Our question concerns ZnO (zinc blende): for which thickness of a film with (110) faces is its band gap equal to 1.221 eV, within a tolerance of 0.020 eV? We answer it by calculation, using Quantum ESPRESSO 7.5 with PBEsol. It should be kept in mind that runs are possible at 4.8, 6.4, 8.1 and 9.7 Å and at no other settings.

A first calculation is made at 4.8 Å. The result is 1.508 eV. Since the first run sat at the edge of the available settings and its value was too high, the remaining settings all lie on one side. Of these, 6.4 Å is tried next and gives 1.357 eV. The direction was correct, but the target has not yet been reached. Continuing to 8.1 Å, we obtain 1.232 eV. With this result the target is met within the tolerance. In total the search required three runs.

To close this part, the runs are shown once more in a single table, in the order in which they were done.

```
thickness (Å)  band gap (eV)
4.8                    1.508
6.4                    1.357
8.1                    1.232
```